**CuO (P4_2/mmc): biaxial strain in the (001) plane required for a given volume per atom**

For CuO (P4_2/mmc), the volume per atom is to be brought to 10.680 Å³, within 0.020 Å³, by choice of biaxial strain in the (001) plane. Each run is a calculation with r2SCAN in VASP. The set of settings for which results can be obtained is limited to -0.8, 0, +0.8 and +1.6 %.

The first run, at 0 %, gives 10.787 Å³. The current result is too high. It is known that stretching a crystal usually gives it more volume. The search therefore moves to -0.8 %, which yields 10.678 Å³. The tolerance is met, so no further run is needed.